Finding the pressure that gives SiO2 (rutile) a desired minimum direct gap

For SiO2 (rutile), we searched for the pressure that brings the minimum direct gap to 7.364 eV, allowing a deviation of 0.030 eV, using HSE06 as implemented in Quantum ESPRESSO 7.5. We used structures that had previously been relaxed with PBE. Runs are available at 0, 3, 6, 9 and 12 GPa and at no other settings.

Beginning at 0 GPa, we find 7.191 eV. Because the first run was already at a limit of the range and came out too low, the remaining choices all fall on one side. 6 GPa was next in line and produced 7.538 eV. Following a straight line through the two most recent runs, we expect the target around 3.0 GPa. At 3 GPa, the nearest available setting, we obtain 7.368 eV. That result lies within the tolerance, and no further runs were needed. The search took three runs in total.